**Biaxial strain in the (11-20) plane as a control on the density of Cu3TeS3Cl (R3m)**

Using PBE in the unnamed plane-wave code, we look for the biaxial strain in the (11-20) plane that brings the density of Cu3TeS3Cl (R3m) to 4.553 g/cm³, within 0.004 g/cm³. We restrict the search to -0.5, 0, +0.5 and +1 %, since these are the only settings at which a run is possible.

Our first setting is 0 %. It gives 4.530 g/cm³. The last value is too low, and stretching a crystal usually lowers its density. So we step to -0.5 %, where the calculation returns 4.556 g/cm³. This is within the tolerance, so the search stops here.